# Finding the share of Sb replaced by N that gives InSb (zinc blende) a desired lattice parameter a

The aim here is to find the share of Sb replaced by N at which InSb (zinc blende) has a lattice parameter a of 4.9771 Å to within 0.0800 Å. We address this with PET-OMAD-S in UPET. Runs are available at 0, 25, 75 and 100 % and at no other settings.

A first run at 75 % returns 5.3772 Å. The result is above the target, but from one run the direction to take is unclear. A run at 100 % gives 4.9909 Å. The result falls within the tolerance, so this setting is the one we keep.